### Crystals of four elements: screening by maximum zone-centre phonon frequency without LO shift

Which of 13 crystals of four elements has a maximum zone-centre phonon frequency without LO shift of 313.58 cm⁻¹, within 20.00 cm⁻¹? Candidates are calculated one at a time with PET-OMAD-S in UPET 0.3.1.

For guidance, the table gives the known mean atomic mass of every candidate.

| candidate | mean atomic mass (u) |
|---|---|
| HfTiSi2Ge2 (F222) | 71.30 |
| CaMg2BiAs (P3m1) | 74.52 |
| Si2Ge2SnC (I-4m2) | 55.36 |
| ScGaIn2N4 (R-3m) | 50.04 |
| Pt10Si2SnPb (Pmmm) | 166.63 |
| Zr3Ti3C2N4 (Pmm2) | 41.44 |
| ZrHfAl4C5 (R3m) | 39.79 |
| ZnSnPb3S5 (I4mm) | 96.60 |
| LiAlPI (R3m) | 47.95 |
| TaW2Si3Ge3 (Cm) | 94.53 |
| Al4SbAs2P (R3m) | 51.31 |
| Cd4HgRh2Si (R3m) | 110.52 |
| Cd6Te3Se2S (P3m1) | 103.94 |

Among crystals of four elements, a higher mean atomic mass has mostly gone with a lower maximum zone-centre phonon frequency without LO shift in earlier results, so the choice is made with that in mind.

1. Starting with Cd6Te3Se2S, the result is 265.65 cm⁻¹.
2. With the value too low, TaW2Si3Ge3 comes next for its lower mean atomic mass of 94.53 u, and it gives 375.09 cm⁻¹.
3. The linear estimate from the last two results is a mean atomic mass of about 99.82 u. Of the crystals left, ZnSnPb3S5, at 96.60 u, is nearest, and it gives 320.11 cm⁻¹.

That matches the target within tolerance, and the search ends with this crystal.